We want the biaxial strain in its plane at which CrI3 (single layer) has a mean nearest-neighbour distance of 2.6944 Å. A tolerance of 0.0010 Å is allowed. The runs use PBEsol in Quantum ESPRESSO. Only 0, +0.75, +1.5 and +3 % can be used as settings.

The first run is at 0 %. It gives 2.6892 Å. The current result is too low. We know that stretching a crystal usually moves its atoms apart. So we move to +1.5 %. The result there is 2.6988 Å. The last two runs define a straight line. It meets the target at roughly +0.81 %. At +0.75 %, the nearest setting, we get 2.6940 Å. This is within the tolerance. The search ends after three runs.